Our question concerns ZrTiO4 (Cmmm): for which biaxial strain in the (100) plane is its maximum zone-centre phonon frequency without LO shift equal to 759.9 cm⁻¹, within a tolerance of 3.0 cm⁻¹? We answer it by calculation, using UPET with PET-OMAD-S. The calculations can be carried out only at the following settings: -1.6, -0.8, 0, +0.8 and +1.6 %.

To begin with, we try 0 %, and the result is 771.9 cm⁻¹. This is too high. Since a single run does not tell us in which direction to go, we make a second run at +1.6 %, which gives 750.9 cm⁻¹. Assuming a straight line through the two most recent points, we expect the target at about +0.91 %. The run at +0.8 %, the nearest available setting, gives 760.3 cm⁻¹. With this result the target is met within the tolerance. In total the search required three runs.